Calculations with UPET 0.3.1 at the PET-MAD-S 1.6+D3(BJ) level are applied to 8 films that contain sulfur, one at a time, to find a crystal whose surface energy is 0.569 J/m² within 0.020 J/m².

Previous calculations have established the mean nearest-neighbour distance for each candidate, and the table that follows gathers these results.

| candidate | crystal structure | film | mean nearest-neighbour distance (Å) |
|---|---|---|---|
| Zn2Cd3Te3S2(11-20) | R3m | 6.4 Å | 2.521 |
| Zn3TeSeS(010) | Cm | 6.1 Å | 2.357 |
| MgHg2Te2S(100) | Imm2 | 8.9 Å | 2.619 |
| In2CS(11-20) | P3m1 | 7.6 Å | 2.238 |
| InAgS2(010) | Pna2_1 | 8.2 Å | 2.443 |
| CuInS2(110) | I-42d | 7.9 Å | 2.291 |
| Zn3Se2S(11-20) | P3m1 | 4.0 Å | 2.310 |
| ZnS(10-10) | P6_3mc | 4.4 Å | 2.172 |

Earlier results for films that contain sulfur point to a common trend: where the mean nearest-neighbour distance is larger, the surface energy is mostly lower. This relation guided the choice of candidates.

The search starts with MgHg2Te2S(100), for which the calculation gives 0.380 J/m².

Too low a result leads next to Zn2Cd3Te3S2(11-20), whose mean nearest-neighbour distance of 2.521 Å is smaller, and the calculation gives 0.392 J/m².

As the result falls short of the target, the search turns to a crystal with a smaller mean nearest-neighbour distance, namely InAgS2(010) (2.443 Å), and obtains 0.524 J/m².

Because the last value is too low, Zn3TeSeS(010) is chosen next for its smaller mean nearest-neighbour distance of 2.357 Å, yielding 0.575 J/m².

This crystal is therefore the one that was sought, and the search ended there.